Finding the share of In replaced by Al at which In8Te2Se3S3 (P3m1) reaches a set density

The density of In8Te2Se3S3 (P3m1) should reach 5.567 g/cm³ within 0.080 g/cm³. The share of In replaced by Al is varied to find the point. Method: LDA, program: CP2K 2026.2. The choice is limited to 0, 12.5, 50, 75 and 100 %. Runs at other settings are not possible.

Starting point: 100 %. Result: 3.461 g/cm³. Run one was at an extreme setting. The value was below the target. Only one direction is left to search. 50 % was tried next. Result: 4.595 g/cm³.

Drawing a straight line through the two latest runs points to about 7 %. So the next run is at 12.5 %, which gives 5.308 g/cm³. The value moved toward the target but did not reach it. 0 %, further on, gives 5.518 g/cm³. This is within the tolerance. The search ends here.